## Finding the biaxial strain in the (001) plane that gives BaO2 (I4/mmm) a target density

This section determines the biaxial strain in the (001) plane for which BaO2 (I4/mmm) attains a density of 5.746 g/cm³, to within 0.020 g/cm³, using r2SCAN calculations in VASP. For this question, the available settings are -2.4, -1.2, 0, +1.2 and +2.4 %. Runs at any setting in between cannot be made.

The first calculation, at 0 %, gives 5.651 g/cm³. So far the value is too low. Since stretching a crystal usually lowers its density, the next setting should lie on the side that corrects this, and -2.4 % was chosen. It gave 5.860 g/cm³. The last two runs define a straight line that crosses the target at about -1.1 %. Of the available settings, -1.2 % is closest, and it yields 5.755 g/cm³. With this result the target of 5.746 g/cm³ is met within the tolerance, and the search ends.